For AgCNO (Cmcm), the biaxial strain in the (100) plane is sought that gives a band gap of 1.935 eV, with a tolerance of 0.010 eV. All runs use optB88-vdW in Quantum ESPRESSO. Structural relaxation preceded these calculations and was done with r2SCAN+D3(BJ). Only the settings -2, -1, 0, +1 and +2 % are available for the calculations.

The first run is made at 0 % and gives 1.986 eV. Above target, direction unknown. Second run at +1 %: 1.936 eV. The result agrees with the target of 1.935 eV to within the tolerance, so the search is complete after two runs.